For CdSn5O6 (Cm) I look for the strain along [100] under uniaxial stress that brings the band gap to 0.327 eV within 0.010 eV. The runs are LDA calculations done in SIESTA. The available settings are limited to -1.5, -0.75, 0, +0.75 and +1.5 %. No other settings can be run.

I start at 0 % and obtain 0.372 eV.
Too high. To find the direction I need a second point, and at +1.5 % I obtain 0.276 eV.
A linear estimate from the last two runs puts the target near +0.70 %. I run at +0.75 %, the closest available setting, and get 0.325 eV.
With this value inside the tolerance, the search is complete after three runs.